**Selecting from crystals that contain selenium by minimum optical phonon frequency**

The task is to find, among 13 crystals that contain selenium, a crystal whose minimum optical phonon frequency is 64.6 cm⁻¹ to within 8.0 cm⁻¹. Candidates are computed one by one with r2SCAN in the unnamed code.

The candidates and their known mean atomic masses are as follows.

| candidate | structure | mean atomic mass (u) |
|---|---|---|
| Al2Cu2SeS3 | C2 | 44.5 |
| TiSe | WC type | 63.4 |
| MgAlGaSe4 | I-4 | 62.4 |
| LiGaSeS | I2_12_12_1 | 46.9 |
| RbNaSe | half-Heusler | 62.5 |
| ZnSe | P4_2/mnm | 72.2 |
| Al3InSe4 | Pm-3m | 64.0 |
| Zn3HgTe2Se2 | P3m1 | 101.2 |
| ZrSe | WC type | 85.1 |
| Cd2Hg2Te3Se | P3m1 | 136.0 |
| InCuSe2 | R-3m | 84.1 |
| AlInCu2SeS3 | P1 | 55.5 |
| CdPb2SeS2 | P-3m1 | 111.7 |

The choice is guided by what earlier results show for crystals that contain selenium, namely that a higher mean atomic mass mostly comes with a lower minimum optical phonon frequency. For the first candidate, InCuSe2, the calculation gives 30.1 cm⁻¹. To bring the value up, we pick ZnSe, whose mean atomic mass of 72.2 u is lower. This yields 19.9 cm⁻¹. The result for ZnSe runs against the guide and away from the target, which shows that the mean atomic mass alone does not settle the matter. The search continues. To bring the value up, we pick AlInCu2SeS3, whose mean atomic mass of 55.5 u is lower. This yields 68.8 cm⁻¹. With 68.8 cm⁻¹, AlInCu2SeS3 meets the target of 64.6 cm⁻¹, after three runs.